This study searches for the strain along [11-20] under uniaxial stress that brings the band gap of AlBPN (P3m1) to 1.136 eV, to within 0.002 eV, using PBEsol calculations in Quantum ESPRESSO. Only the settings -1, -0.5, 0, +0.5 and +1 % were available for the runs.

At -0.5 %, the first calculation gives a value of 1.066 eV.
The first value lies below the target, but with only one point the direction is unclear. A second run at +0.5 % gives 1.132 eV.
The last step went in the right direction but not far enough, so the next run is at +1 %, further on. It gives 1.137 eV.
With 1.137 eV at +1 %, the target of 1.136 eV is met. The search took three runs.
If one interpolates between the runs, 1.136 eV is obtained exactly at approximately +0.900 %.